### Tuning the band gap of ZnTe (wurtzite) by pressure

Using SIESTA with WC, runs at several values of the pressure are made until the band gap of ZnTe (wurtzite) is within 0.020 eV of 1.848 eV. Runs are available only at the following settings: 0, 2, 4 and 6 GPa.

A first run at 0 GPa yields 1.536 eV.

Since the first value, taken at one end of the available settings, was too low, the remaining candidates all lie on a single side. Next comes 4 GPa, and it gives 1.841 eV. The result lies within the tolerance, and the search is finished.